## Locating the pressure at which AlCu2Au (Heusler) reaches a target minimum optical phonon frequency

The aim is to find the pressure that brings the minimum optical phonon frequency of AlCu2Au (Heusler) to 178.3 cm⁻¹, within 2.0 cm⁻¹. We answer this with PBE in SIESTA. The available settings are limited to 0, 2.5, 5 and 7.5 GPa.

A first run at 0 GPa gives a value of 147.6 cm⁻¹. Because the first run already sits at the end of the available range and its result is too low, the search continues on the one remaining side with 2.5 GPa, which yields 155.6 cm⁻¹. The last two runs define a straight line that meets the target at about 9.6 GPa. We therefore calculate at 7.5 GPa, the nearest option, which gives 183.1 cm⁻¹. Since the results at 2.5 GPa and 7.5 GPa bracket the target, we calculate at 5 GPa in between and obtain 178.7 cm⁻¹. This lies within the tolerance of the target, and the search ends here. Interpolating between the runs, we estimate that exactly 178.3 cm⁻¹ is reached at about 4.96 GPa.